### Progress on matching a set elastic constant C11 among crystals that contain magnesium

Our aim was to identify, among 11 crystals that contain magnesium, a crystal with an elastic constant C11 of 141 GPa to within 7 GPa. Each candidate's elastic constant C11 was calculated in turn with PBEsol in Quantum ESPRESSO.

The formation energy of each candidate is known from earlier calculations and is listed in the table below.

```json
[
  {"candidate": "Ca2MgSbN", "structure": "P4/mmm", "formation energy (eV/atom)": -1.03},
  {"candidate": "MgRh2O4", "structure": "spinel", "formation energy (eV/atom)": -1.32},
  {"candidate": "MgZnCdTe3", "structure": "P3m1", "formation energy (eV/atom)": -0.51},
  {"candidate": "MgZnSe2", "structure": "P3m1", "formation energy (eV/atom)": -0.92},
  {"candidate": "MgZnHgTe3", "structure": "P3m1", "formation energy (eV/atom)": -0.42},
  {"candidate": "Mg4Sc", "structure": "I4/m", "formation energy (eV/atom)": 0.03},
  {"candidate": "Mg2Si", "structure": "antifluorite", "formation energy (eV/atom)": -0.15},
  {"candidate": "MgTe", "structure": "zinc blende", "formation energy (eV/atom)": -0.82},
  {"candidate": "MgZnO2", "structure": "P4/mmm", "formation energy (eV/atom)": -2.08},
  {"candidate": "MgPbSe2", "structure": "R-3m", "formation energy (eV/atom)": -0.86},
  {"candidate": "Mg2AuAs", "structure": "Heusler", "formation energy (eV/atom)": -0.44}
]
```

Earlier results for crystals that contain magnesium show that those with a higher formation energy mostly have a lower elastic constant C11, and this was used to guide the choice of candidates.

1. For Mg2Si, the first candidate, the elastic constant C11 turned out to be 119 GPa.
2. As that fell short of the target, Mg2AuAs followed, a crystal with a lower formation energy (-0.44 eV/atom), and it gave 135 GPa.

The search therefore stopped with this crystal as the one being looked for.